### Finding a target net spin moment per atom among crystals that contain phosphorus

Which of 11 crystals that contain phosphorus has a net spin moment per atom of 2.72 μB, within 0.10 μB? The net spin moment per atom was calculated with PBE+U in VASP 6.6.1, one candidate at a time.

The volume per atom of each candidate is known from earlier calculations and listed below.

```
candidate  structure  volume per atom (Å³)
CoAgP2O7        P2_1                 13.23
FeCuPO4         Pnma                 13.80
Gd4Mn2P5       P-3m1                 20.55
K3GdP2O8      P2_1/m                 14.72
Na3CoP2O8       C2/c                 11.63
SrEuP2         P-62m                 28.01
CrPO4           Cmcm                 10.86
Eu5Pb2P6        Pbam                 27.08
GdMgP2      I4_1/amd                 20.29
Eu2Pd7P4      Pmn2_1                 17.37
NiAgPO4         Pnma                 11.36
```

Among crystals that contain phosphorus, a larger volume per atom has mostly gone with a larger net spin moment per atom in earlier results, and the search uses this. The first candidate is CrPO4, whose net spin moment per atom comes out at 0.00 μB. Below the target, so the search turns to a larger volume per atom. For Eu5Pb2P6, with a volume per atom of 27.08 Å³, the result is 2.68 μB. This crystal is the one we were looking for, so the search stops here.